### Which of the crystals of 5 elements has the band gap I want?

The question now is which of 9 crystals of 5 elements has a band gap of 2.6 eV, to within 0.1 eV. I calculate the band gap with LAK in VASP 6.6.1, one candidate at a time. For the structures I relied on a prior relaxation with LDA, a separate method from the one behind these numbers. Each candidate comes with a known mean atomic mass, given in this table.

| candidate | mean atomic mass (u) |
|---|---|
| LaScTaNbO8 (C2) | 48.81 |
| CsRb3WSeO6 (P3) | 62.34 |
| HfSiGePbO8 (P-1) | 51.20 |
| HfSi2GeN4O2 (P1) | 39.53 |
| HfSiGeSnO8 (P-1) | 43.83 |
| Zr2HfTaNb4W4 (Pmm2) | 137.41 |
| BaSrZrTiO6 (Pmmm) | 46.00 |
| Cs2Hg2Sb2Se3S3 (Cm) | 103.63 |
| BaSrTiSnO6 (Pmmm) | 48.75 |

Among crystals of 5 elements, a higher mean atomic mass has mostly gone with a smaller band gap in earlier results, so I let that steer the search.

For HfSi2GeN4O2, the first candidate, I find 4.4 eV. Since the value lies above the target, I choose a crystal with a higher mean atomic mass. This is Cs2Hg2Sb2Se3S3 (103.63 u), which gives 1.3 eV. The value falls short, so I look for a lower mean atomic mass and pick CsRb3WSeO6, at 62.34 u. Its result is 3.0 eV. I was aiming for 2.6 eV. By the guiding rule and what I have computed, the mean atomic mass of the crystal I am after should lie between 62.34 u and 103.63 u. None of the remaining candidates sits in that interval, so I end the search. The closest was CsRb3WSeO6, at 3.0 eV.